Problem: at which share of Be replaced by Zn does the lattice parameter c of Be4CdAu3 (R3) reach 8.8960 Å, within 0.0200 Å? We answer this with calculations using PBE in VASP 6.6.1. The allowed settings are 0, 6.25, 12.5 and 25 %, and no others.

Step 1: run at 0 %. The value is 8.5226 Å. A first result below the target at the outermost setting leaves only one direction open. The search therefore turns to 12.5 % and finds 8.7037 Å.

From the last two points, a straight line predicts the target at roughly 25.8 %. We choose 25 %, which is closest. The result is 8.9047 Å. The value matches the target within the tolerance. The search is complete after three runs.